A screen of crystals that contain cobalt by density

The question addressed here is which of 15 crystals that contain cobalt reaches a density of 5.808 g/cm³, allowing a deviation of 0.300 g/cm³. Candidates were calculated singly with PBEsol in GPAW. The mean atomic mass is available for all candidates and is tabulated here.

```
candidate  structure  mean atomic mass (u)
KGa9Co2       P6/mmm                  65.4
Co2RuSi6        Immm                  43.0
CoNi2Cu        F-43m                  60.0
CoIrSiGe      Pmn2_1                  88.0
CoPt       CsCl type                 127.0
CoSi2       fluorite                  38.4
GaCoAgAu        P4mm                 108.4
CoNi2Sn      Heusler                  73.8
Fe4CoNi           Pm                  56.8
CoPd            Pmma                  82.7
TiInFeCo       F-43m                  69.4
CoPtSeO          R3m                  87.2
Co4Si3Ge          R3                  49.1
CaCo2S4       spinel                  40.9
FeCoNi2         Pmm2                  58.0
```

Among crystals that contain cobalt, a higher mean atomic mass has in earlier results mostly gone together with a higher density, and the search makes use of this.

For Fe4CoNi, the first candidate, the calculated density is 8.530 g/cm³. The next candidate is CaCo2S4, selected for its lower mean atomic mass of 40.9 u, since the previous value was too high. Its result is 3.810 g/cm³. Linear estimate from the last two points: target at a mean atomic mass of about 47.6 u. Closest remaining candidate: Co4Si3Ge, at 49.1 u. Result: 7.427 g/cm³. Linear estimate from the last two results: a mean atomic mass of about 45.4 u. The closest remaining candidate is Co2RuSi6, at 43.0 u. It gives 5.362 g/cm³. No untried candidate has a mean atomic mass in the range from 43.0 u to 49.1 u, which is where the results so far and the guiding rule place the wanted crystal. The search therefore stops here. The nearest value obtained was 5.362 g/cm³, for Co2RuSi6.